For WMoN2 (Pmm2), the biaxial strain in the (100) plane giving a density of 13.364 g/cm³, with a tolerance of 0.020 g/cm³, was searched for. The calculations were carried out at the MACE-MPA-0 level using MACE. No runs can be carried out except at -3, -2, -1 and 0 %.

At 0 %, a value of 12.956 g/cm³ was obtained in the first run.

A value that is too low has been obtained up to this point. Since stretching a crystal usually lowers its density, the setting -2 % is selected next, and the result is 13.248 g/cm³.

Drawing a straight line through the last two points yields about -2.8 % for the target. The next run was therefore performed at -3 %, giving 13.376 g/cm³.

The target of 13.364 g/cm³ is thus met within the tolerance, and the search is ended after three runs.